## Tuning the density of InN (wurtzite) by share of In replaced by Ga

Which share of In replaced by Ga gives InN (wurtzite) a density of 6.777 g/cm³ within 0.040 g/cm³? Calculations with PET-OMAD-S in UPET answer this. Calculations are available only at 0, 25, 50, 75 and 100 %.

The search begins at 100 %, with a result of 6.108 g/cm³.

Too low a value from the first run, made at the outermost setting, leaves one side to search. Running 50 % next yields 6.604 g/cm³.

A linear estimate from the last two points gives about 33 %. The closest setting available, 25 %, gives 6.760 g/cm³.

This meets the target within the tolerance, which ends the search.

The runs, in the order in which they were made:

| share replaced (%) | density (g/cm³) |
|---|---|
| 100 | 6.108 |
| 50 | 6.604 |
| 25 | 6.760 |